**Which of the crystals that contain magnesium has the wanted band gap**

Among 10 crystals that contain magnesium, which one reaches a band gap of 3.5 eV, to within 0.1 eV? Candidates are calculated one by one with PBE in the unnamed plane-wave code.

Below, the candidates are listed with their mean nearest-neighbour distance, taken from earlier calculations.

```
candidate     structure  mean nearest-neighbour distance (Å)
CaMg2HgS4           R3m                               2.7014
MgO         zinc blende                               1.9972
MgPb2F6          I4/mmm                               2.2214
Y6MgAg            P-6m2                               3.3748
MgMnTe2           P-4m2                               2.7468
Mg2HfSnO6            R3                               2.0539
MgGa2As2           R-3m                               2.5813
MgCdSn2O6            R3                               2.0907
Mg2ZnCdTe4           P1                               2.7548
MgNi4S8            R-3m                               2.3012
```

Among crystals that contain magnesium, the mean nearest-neighbour distance and the band gap have mostly moved in opposite directions in earlier results: where the mean nearest-neighbour distance is larger, the band gap is usually smaller. The search uses this as a guide. The first candidate is MgCdSn2O6, and its band gap comes out as 1.6 eV. Since the value is too low, a smaller mean nearest-neighbour distance is needed. MgO has 1.9972 Å and gives 3.5 eV. So this is the crystal that fits the target of 3.5 eV. The search ends after two runs.